The aim here is to find which of 11 crystals of space group C2 has a Young's modulus of 284.5 GPa within 10.0 GPa, calculating the Young's modulus with PET-OMat-S+D3(BJ) in UPET for one candidate at a time. The following table gathers the volume per atom of the candidates, taken from earlier calculations.

| candidate | volume per atom (Å³) |
|---|---|
| AlGaCl6 | 22.825 |
| Al3Ga2InSb6 | 29.913 |
| TaNbBi2 | 22.479 |
| TaNbN2 | 10.802 |
| SeS2 | 23.682 |
| Se2S | 24.418 |
| YSc3Al2N6 | 10.968 |
| ZnCdAs2S6 | 21.697 |
| TaNbSb2 | 20.783 |
| Mg2Ge2Sb3As | 29.312 |
| AlGa3Bi2Sb2 | 30.512 |

Since earlier results for crystals of space group C2 mostly pair a larger volume per atom with a lower Young's modulus, candidates were chosen with this in mind.

Starting with ZnCdAs2S6, the calculation yields 44.4 GPa. The value is too low, which points to a crystal with a smaller volume per atom, and YSc3Al2N6, whose volume per atom is 10.968 Å³, yields 286.6 GPa. This is the crystal the search was looking for, so no further candidates were examined.